Which of 11 crystals that contain gallium has a minimum direct gap of 1.05 eV, to within 0.07 eV? Each candidate is calculated in turn with LDA in CP2K. The candidates and their volume per atom, taken from earlier calculations, are shown below.

\begin{tabular}{lrr}
\hline
candidate & structure & volume per atom (Å³) \\
\hline
GaAlSb2 & Pmn2\_1 & 28.07 \\
ScGaB2N4 & Amm2 & 8.77 \\
Al2GaSb2P & P3m1 & 25.24 \\
Ga2Cu2Se3S & C2 & 20.24 \\
GaInAsP & Pmm2 & 23.48 \\
Ga4N3F3 & C2 & 10.55 \\
AlGa2InSb4 & Pm & 29.31 \\
Ga3InO6 & Cm & 11.24 \\
Ga2SeS & P-3m1 & 22.20 \\
GaAgSeS & I2\_12\_12\_1 & 22.01 \\
AlGaInAs3 & P3m1 & 23.99 \\
\hline
\end{tabular}

Earlier results for crystals that contain gallium show that those with a larger volume per atom mostly have a smaller minimum direct gap, which guides the choice of candidate. The search starts with GaInAsP, which gives 0.22 eV. Since this lies below the target, the next candidate is Ga3InO6, with a smaller volume per atom of 11.24 Å³. It gives 1.90 eV. This is too high, so a crystal with a larger volume per atom is tried next: Ga2Cu2Se3S, whose volume per atom is 20.24 Å³. It gives 0.27 eV. The search ended without a match. Going by the results so far and the rule that guided the search, the wanted crystal should have a volume per atom between 11.24 Å³ and 20.24 Å³, but none of the untried candidates falls within that range. The closest result was that of Ga2Cu2Se3S, at 0.27 eV.